Using MACE and MACE-MPA-0, we sought the share of Mg replaced by Ni at which the mean nearest-neighbour distance of MgTe (NiAs type) comes to 2.88 Å, with a tolerance of 0.02 Å. The possible settings are 0, 33.3, 66.7, 83.3 and 100 %, and no others.

A first calculation at 0 % yields 2.99 Å.

With the first run at an extreme setting and its value too high, the search can only continue to one side. 33.3 % gives 2.89 Å. That matches 2.88 Å within tolerance, so the search stops here, after two runs.